To find the biaxial strain in the (0001) plane at which Sc2AlGaO6 (R3) has a mean nearest-neighbour distance of 1.932 Å (within 0.003 Å), I ran a series of PBEsol calculations in VASP 6.6.1. Calculations can only be run at the following settings: -3, -1.5, 0, +1.5 and +3 %.

At +3 %, the calculation gives 1.979 Å. At this point the result is too high. It is known that stretching a crystal usually moves its atoms apart, so the search moves to +1.5 %. This gives 1.962 Å. Drawing a straight line through the two most recent points puts the target near −1.1 %, so the next run is at −1.5 %, the closest setting available, and it yields 1.930 Å. That is close enough to the target of 1.932 Å, and the search concludes after three runs.